Using VASP 6.6.1 with PBEsol, a series of runs is made to locate the strain along [11-20] under uniaxial stress at which the uniaxial stress of TiMo3N4 (P-6m2) matches 4.5 GPa to within 0.8 GPa. The available runs are restricted to -1.6, -0.8, +0.8 and +1.6 %.

At -1.6 %, the starting point, the result is -8.8 GPa.

It is known that more stretching needs more tensile stress. With the present value too low, the search therefore moves to -0.8 %, which returns -4.2 GPa.

On a linear estimate from the two most recent runs, the target lies near +0.71 %. A run at +0.8 %, the nearest available setting, gives 4.0 GPa.

This falls within tolerance, so the search is complete after three runs.